Which pressure gives Nb2AlC (P6_3/mmc) a lattice parameter a of 3.07 Å, allowing 0.01 Å? The answer comes from calculations with r2SCAN, run in the unnamed code. Runs can only be done at 0, 3, 6 and 12 GPa. Nothing in between is available.

Starting at 0 GPa, the calculation returns 3.10 Å. So far the result is too high. It is known that pressure usually shortens the lattice parameters. This points to 3 GPa as the next setting, and it gives 3.09 Å. The last step went the right way but not far enough, so the next run is at 6 GPa. It gives 3.07 Å. That is close enough to the target of 3.07 Å, so the search stops here after three runs.

All runs from this section appear below in the order of calculation.

\begin{tabular}{lr}
\hline
pressure (GPa) & a (Å) \\
\hline
0 & 3.10 \\
3 & 3.09 \\
6 & 3.07 \\
\hline
\end{tabular}